# A target bulk modulus among elemental crystals

Among 10 elemental crystals, I looked for one with a bulk modulus of 58.2 GPa, give or take 3.0 GPa. Each candidate was calculated separately with PBE+D3(BJ) in GPAW. From earlier calculations we already know the volume per atom of every candidate:

```json
[
  {"candidate": "Te (Pm-3m)", "volume per atom (Å³)": 31.112},
  {"candidate": "Te (P3_221)", "volume per atom (Å³)": 31.727},
  {"candidate": "Au (fcc)", "volume per atom (Å³)": 17.500},
  {"candidate": "Se (Pm-3m)", "volume per atom (Å³)": 21.686},
  {"candidate": "Te (P3_121)", "volume per atom (Å³)": 31.719},
  {"candidate": "Ge (Pm-3m)", "volume per atom (Å³)": 19.152},
  {"candidate": "As (Cmce)", "volume per atom (Å³)": 21.698},
  {"candidate": "Ag (fcc)", "volume per atom (Å³)": 16.867},
  {"candidate": "P (R-3m)", "volume per atom (Å³)": 14.977},
  {"candidate": "Bi (Pm-3m)", "volume per atom (Å³)": 33.612}
]
```

What helps here is that, in earlier results for elemental crystals, a larger volume per atom has mostly come with a lower bulk modulus. So the volume per atom can guide which one to check.

Starting with Te (P3_121), the calculated bulk modulus is 37.0 GPa.

That's too low, so next is a crystal with a smaller volume per atom: Te (Pm-3m), at 31.112 Å³. It gives 57.8 GPa.

This crystal fits 58.2 GPa, which means the search is over after two runs.